The target was a lattice parameter b of 8.5945 Å for TiSiGe (Fdd2), with a tolerance of 0.0030 Å, and the setting to find was the pressure. All runs used PET-OMAD-S in UPET. Only the settings 0, 1.5, 3 and 4.5 GPa were available for runs, so I could not check anything in between.

My first run was at 3 GPa. It gave 8.5726 Å.

With the result too low, I used the fact that pressure usually shortens the lattice parameters to pick the side of the next step. 1.5 GPa gave 8.5941 Å.

With that run inside the tolerance, the search was complete after two runs.